Identifying a crystal with the target longitudinal speed of sound among crystals of space group P4mm

We search 9 crystals of space group P4mm for a longitudinal speed of sound of 4.991 km/s, within 0.100 km/s, with one SevenNet-l3i5 calculation in SevenNet per candidate. From earlier calculations, the candidates have the following mean nearest-neighbour distances.

```
candidate	mean nearest-neighbour distance (Å)
SrZrNi4Si4	2.42
SrTaNO2	2.12
BaTaNO2	2.16
Mn2AlInCd2Cu2	2.72
Ti3NbCN3	2.12
ZrHf2TiN4	2.20
Al3CoNiPt	2.50
Al3NiPtIr	2.57
ZrTiNb2N4	2.17
```

Previous results for crystals of space group P4mm link a larger mean nearest-neighbour distance mostly to a lower longitudinal speed of sound, and the choice is based on this. For the first candidate, Ti3NbCN3, the longitudinal speed of sound is 9.086 km/s. Too high. The next candidate has a larger mean nearest-neighbour distance: Mn2AlInCd2Cu2, at 2.72 Å, gives 3.839 km/s. A linear estimate from the last two results places the target at a mean nearest-neighbour distance of about 2.59 Å. The closest remaining candidate is Al3NiPtIr, at 2.57 Å, which gives 4.579 km/s. The straight line through the last two results reaches the target near a mean nearest-neighbour distance of 2.49 Å. The nearest candidate left is Al3CoNiPt (2.50 Å), with 5.229 km/s. The search ended with no match. The guiding rule and the results so far place the mean nearest-neighbour distance of the wanted crystal between 2.50 Å and 2.57 Å. No untried candidate lies in this interval. Closest result: Al3CoNiPt, with 5.229 km/s.